Which pressure gives NbO2 (I4_1/a) the right maximum zone-centre phonon frequency without LO shift

The question here is at which pressure the maximum zone-centre phonon frequency without LO shift of NbO2 (I4_1/a) reaches 844 cm⁻¹, within 1 cm⁻¹. We'll answer it with HSE06 calculations in the unnamed plane-wave code. We can only run it at 0, 1.5, 3 and 6 GPa, so those are the settings to pick from.

The first run, at 0 GPa, gives 835 cm⁻¹. Here the first run already used the outermost setting and landed too low. With only one side left to try, we take 1.5 GPa, and the result is 842 cm⁻¹.

The last step went the right way but not far enough, so we go further, to 3 GPa. That gives 847 cm⁻¹. The target of 844 cm⁻¹ lies between the results for 1.5 GPa and 3 GPa, which are neighbouring settings, but neither one is within the tolerance. The closer of the two is 1.5 GPa, at 842 cm⁻¹. A straight line between the two results would hit the target at about 2.1 GPa.

For reference, this is the full list of runs, kept in the order we ran them.

```
pressure (GPa),"max. phonon at Γ, no LO shift (cm⁻¹)"
0,835
1.5,842
3,847
```